The question is which of 11 crystals that contain antimony reaches a minimum direct gap of 0.50 eV, within 0.03 eV. Each candidate is calculated in turn, with rVV10 in Quantum ESPRESSO.

Earlier calculations give the formation energy of each candidate. The table lists them.

| candidate | structure | formation energy (eV/atom) |
|---|---|---|
| GeBi2Sb2S7 | P3m1 | -0.4187 |
| GeBi2Sb2Te7 | P-3m1 | -0.1561 |
| GeBi3SbTe7 | P3m1 | -0.1864 |
| B6SbN5 | R32 | -0.3392 |
| ScGe2SbSe5 | P3m1 | -0.6383 |
| SnBiSbTe4 | R3m | -0.2087 |
| In3GeSbS7 | P3m1 | -0.5415 |
| SnBiSbS4 | R3m | -0.4751 |
| GeSb2Te2Se2 | R3m | -0.1648 |
| Sc3GeSbSe7 | P3m1 | -1.1029 |
| GeBi2Sb2Te7 | P3m1 | -0.1564 |

The choice uses a trend seen before in crystals that contain antimony. Crystals of this kind with a higher formation energy mostly have a smaller minimum direct gap.

The first candidate, In3GeSbS7, gives 0.85 eV.

Too high. So the next candidate has a higher formation energy. This is GeSb2Te2Se2, at -0.1648 eV/atom. Result: 0.40 eV.

A straight line through the last two results puts the target at a formation energy of about -0.2485 eV/atom. Of the candidates left, SnBiSbTe4 comes nearest with -0.2087 eV/atom, and it gives 0.20 eV.

The result of SnBiSbTe4 contradicts the rule of thumb. It lies further from the target. The formation energy is not the only factor. The search goes on. To bring the result up, we take a crystal with a lower formation energy, namely SnBiSbS4 at -0.4751 eV/atom. Its result is 0.48 eV.

It meets the target of 0.50 eV within the tolerance. The search stops after four runs.